Among 10 crystals that contain tellurium, which has a density of 6.058 g/cm³, within 0.100 g/cm³? To find out, we calculated the density of one candidate at a time with r2SCAN+D3(BJ) in the unnamed plane-wave code. The following table gives the known mean atomic mass of each candidate.

```
candidate	mean atomic mass (u)
Al2Te5 (C2/m)	99
BeTe (zinc blende)	68
Ga2TeSe (P6_3mc)	87
TeH6C8 (P2_1)	15
BiTeCl (P6_3mc)	124
WMo2Te2Se2S2 (P3m1)	95
Bi3Te2S (P-3m1)	152
Sb4Te3S3 (C2/m)	97
ZnHg4Te4Se (R3m)	146
ZrTe2 (Cmce)	115
```

For crystals that contain tellurium, earlier results indicate that the density is mostly higher where the mean atomic mass is higher. The choice of candidates follows this trend.

1. A first calculation for BiTeCl gives 6.215 g/cm³.
2. This is above the target, so we turned to ZrTe2, whose mean atomic mass of 115 u is lower. Its result is 6.006 g/cm³.

That matches the target of 6.058 g/cm³, so this is the crystal sought, found after two runs.